### GaCd2CuS4 (I-42m): finding the biaxial strain in the (100) plane that gives the wanted minimum direct gap

I wanted the biaxial strain in the (100) plane at which GaCd2CuS4 (I-42m) has a minimum direct gap of 0.53 eV, to within 0.01 eV. To find it, I ran PBE in CP2K 2026.2. The only settings available for runs are -3.6, -2.4, -1.2 and 0 %.

The first run, at 0 %, gives 0.44 eV. The next run uses −2.4 % and gives 0.50 eV. I chose it because the first run, made at the extreme setting, gave a result that was too low, so only settings on one side were left.

From a linear estimate over the last two runs, the target should be near −3.6 %. The nearest setting I can use is −3.6 %: 0.54 eV. This meets the target of 0.53 eV within the tolerance, and I stopped after three runs.